### Finding the strain along [100] under uniaxial stress that gives Mg2SiGeN4 (Pc) the wanted volume per atom

Using UPET with PET-OMat-S, I searched for the strain along [100] under uniaxial stress at which the volume per atom of Mg2SiGeN4 (Pc) comes to 11.51 Å³, within 0.01 Å³. The runs are limited to the following settings: 0, +0.75, +1.5 and +2.25 %.

Starting at 0 % gives 11.46 Å³. The value so far is too low. Since stretching a crystal usually gives it more volume, the next run goes to +0.75 %, which gives 11.51 Å³. That is within the tolerance, so the search stops here.